**Searching among crystals of space group Cm for a given density**

The goal is a density of 2.96 g/cm³, to within 0.10 g/cm³, among 12 crystals of space group Cm. Candidates are calculated one after another with PBE in VASP 6.6.1. The candidates and their known mean atomic mass:

| candidate | mean atomic mass (u) |
|---|---|
| Ga2B3P2N3 | 27.6 |
| Na2TaNbO6 | 41.6 |
| Al2Ga2SbAs3 | 67.5 |
| BiPSe4 | 92.6 |
| Sc3AlB2N6 | 22.3 |
| Al5GaIn2As6N2 | 57.0 |
| ScAl2GaSb4 | 82.0 |
| NiIr2RuSi8 | 64.1 |
| AlIn4As4P | 81.7 |
| AlB5P2N4 | 16.6 |
| Si2C | 22.7 |
| Al3In2As4N | 62.4 |

The mean atomic mass serves as a guide here, since earlier results for crystals of space group Cm show that a higher mean atomic mass mostly comes with a higher density.

First run: Ga2B3P2N3, giving 4.37 g/cm³. Too high, so next comes a crystal with a lower mean atomic mass: AlB5P2N4, at 16.6 u. It gives 2.54 g/cm³. Linear estimate: mean atomic mass ≈ 19.1 u. Closest remaining candidate: Sc3AlB2N6, at 22.3 u. Result: 2.92 g/cm³. That is the crystal sought. Search complete after three runs.